For InCuSe2 (P-4m2), the question is which biaxial strain in the (001) plane gives a volume per atom of 24.84 Å³, with a tolerance of 0.03 Å³. The runs use rSCAN in GPAW. Calculations are available only at -2, -1, 0, +1 and +2 %.

The first run, at +1 %, gives 24.71 Å³. The value found up to this point is too low. Stretching a crystal usually gives it more volume, so the search moves to +2 %, where the result is 24.86 Å³. Since the value is now within the tolerance, no further runs are needed. The search took two runs in all. To hit exactly 24.84 Å³, interpolation between the runs suggests a setting of about +1.87 %.